This search covers 13 crystals of two elements. It looks for a density of 3.847 g/cm³, within 0.200 g/cm³. Each run is a PBE calculation in VASP 6.6.1 for a single candidate. For each candidate, the mean atomic mass is already known. It is given below.

```
candidate	structure	mean atomic mass (u)
MnB6	P6/m	17
Li2B	antifluorite	8
Cs2Mg	P6/mmm	97
Sr3Be4	Pm-3m	43
Ba4Er	Pm-3m	143
MgH2	cubic Laves	9
H3C2	R-3m	5
CdS	Immm	72
BiSe4	P-43m	105
PTe	CsCl type	79
Al4N3	P3m1	21
Na2Ta	P6/mmm	76
Sn2C	Pn-3m	83
```

Guide for the search: earlier results for crystals of two elements. In these, the density is mostly higher where the mean atomic mass is higher.

1. First, Cs2Mg is tried. Its density is 2.394 g/cm³.
2. Since the value is too low, Ba4Er follows. Its mean atomic mass of 143 u is higher. The calculation gives 3.765 g/cm³.

Its value meets the target of 3.847 g/cm³ within the tolerance. The search stops with this crystal.